Which of 11 films that contain gallium has an electron affinity of 3.3 eV, within 0.1 eV? I calculated the electron affinity for one candidate at a time, using RPBE in GPAW 26.7.0. The geometries come from a prior relaxation with PBEsol.

Below is the band gap of each candidate, taken from earlier calculations.

```
candidate            crystal structure                     film  band gap (eV)
AlGa3O6(100)                         –  12 Å, Al at the surface            2.6
GaAlN2(11-20)                     P3m1                    7.9 Å            2.3
GaAlP2(11-20)                      R3m                    3.9 Å            2.1
AlGa2AsP2(11-20)                  P3m1                    9.8 Å            0.9
GaIn2As2P(010)                      Cm                    6.2 Å            0.5
GaBP2(11-20)                      P3m1                    7.0 Å            1.0
Ga2Te3(11-20)                     R-3m                    8.1 Å            0.8
GaN(10-10)                    wurtzite                    8.3 Å            1.8
GaInSbP(11-20)                     R3m                    8.4 Å            0.9
Al5Ga3B2N10(11-20)                   –    8 Å, B at the surface            2.3
Sc2Al5Ga3N10(11-20)                  –   8 Å, Sc at the surface            2.3
```

Earlier results for films that contain gallium show that those with a larger band gap mostly have a smaller electron affinity. I used this to choose the candidates. The search begins with Ga2Te3(11-20), whose electron affinity is 4.0 eV. The value is too high, so a larger band gap is needed. GaN(10-10), at 1.8 eV, gives 3.8 eV. Above the target. GaAlN2(11-20) has a larger band gap, 2.3 eV, and gives 3.3 eV. This is the crystal I was looking for, so the search ends here.